Setting the volume per atom of Ga3SbAs2 (P3m1) by varying the biaxial strain in the (0001) plane

Our question concerns Ga3SbAs2 (P3m1): which biaxial strain in the (0001) plane yields a volume per atom of 26.66 Å³ within 0.08 Å³? We proceed by running PBE calculations in VASP 6.6.1. Since calculations could be done at -2, -1, 0, +1 and +2 % only, the question must be answered among these values.

At 0 %, the starting point, the result is 25.84 Å³.

At present the result is too low. We know that stretching a crystal usually gives it more volume, and this points towards +2 %. That setting gives 26.65 Å³.

Since this is within the tolerance of the target value, the search is complete after two runs.